The change in volume per atom of LuYSi2O7 (C2) is to be brought to -3.4 %, within 0.2 %, by choosing the pressure. Each run is a PBEsol calculation in GPAW. Only 1.5, 3, 4.5 and 6 GPa may be used as settings for the runs.

We start at 1.5 GPa and obtain -1.0 %. The first run, at the outermost setting, gave a value that is too high. With that, the search can only move in one direction. Next comes 3 GPa, with a result of -2.0 %. A straight line through the last two runs reaches the target at about 5.1 GPa. The nearest available setting is 4.5 GPa, which gives -3.0 %. Right direction, but not far enough. The next run, at 6 GPa, gives -4.0 %. Neither 4.5 GPa nor 6 GPa gives a result within the tolerance, although the target of -3.4 % lies between them and no setting exists in between. The closest result is that of 4.5 GPa, namely -3.0 %. A straight line through the two results meets the target at about 5.1 GPa.